The aim was to find the share of Se replaced by Te that brings the longitudinal speed of sound of InCuSeS (P1) to 3.93 km/s, within a tolerance of 0.01 km/s, on the basis of PET-OMat-S+D3(BJ) calculations carried out in UPET. Runs can be carried out only at 25, 50, 75 and 100 %, with no intermediate settings.

We began at 50 %, which yields 4.00 km/s. As the value exceeds the target and one run alone gives no indication of direction, we tried 75 % next and obtained 3.93 km/s. Since this is within the tolerance, the search is complete after two runs.